**The biaxial strain in the (0001) plane that gives ScInAg2O4 (P-3m1) a chosen volume per atom**

The volume per atom of ScInAg2O4 (P-3m1) should come to 14.431 Å³, within 0.030 Å³. The biaxial strain in the (0001) plane that achieves this is sought with PBEsol in SIESTA 5.4.2. The available settings are -1, 0, +1 and +2 %, and nothing in between can be run.

A first calculation at 0 % returns 14.229 Å³.

The value so far is too low. Since stretching a crystal usually gives it more volume, the next setting is +1 %. It gives 14.439 Å³.

Here the search ends, since the result is within the tolerance.

Between the runs, exactly 14.431 Å³ would fall near +0.96 %.